Target elastic constant C44: a search among crystals that contain oxygen

Target: an elastic constant C44 of 120 GPa, within 4 GPa, among 15 crystals that contain oxygen. Candidates are calculated sequentially with PBE in VASP.

Each candidate's volume per atom has already been calculated. The values are summarised in the table below.

\begin{tabular}{lr}
\hline
candidate & volume per atom (Å³) \\
\hline
RbLiSO4 (P6\_3) & 15.692 \\
MgZnCd2O4 (P3m1) & 14.589 \\
HfGeO4 (I4\_1/a) & 10.547 \\
SnO2 (P4\_2/mnm) & 12.617 \\
LaY2ScO6 (R3) & 14.473 \\
Mg5Zn2O7 (I4/mmm) & 9.770 \\
ScAlO3 (R3m) & 10.647 \\
HfZnO3 (R3c) & 11.855 \\
BaLaGaO4 (I4mm) & 14.640 \\
SrTiO3 (cubic perovskite) & 12.244 \\
Ba2CaWO6 (I4/m) & 15.199 \\
Na2NbSbO6 (Fm-3m) & 12.442 \\
Ti2GaCuO6 (R3) & 10.478 \\
Li2TaPO6 (R-3) & 9.120 \\
TiSnPb2O6 (P4/mmm) & 13.289 \\
\hline
\end{tabular}

Earlier results for crystals that contain oxygen show that those with a larger volume per atom mostly have a lower elastic constant C44, and this guides the choice of the next candidate.

For the first candidate, Ti2GaCuO6, the result is 40 GPa. The result lies below the target. We therefore move to a smaller volume per atom and try Li2TaPO6 (9.120 Å³), which gives 151 GPa. Linear estimate for the volume per atom at the target: about 9.499 Å³. Nearest remaining candidate: Mg5Zn2O7, at 9.770 Å³, giving 121 GPa. This is the crystal the search was looking for, so it ends here.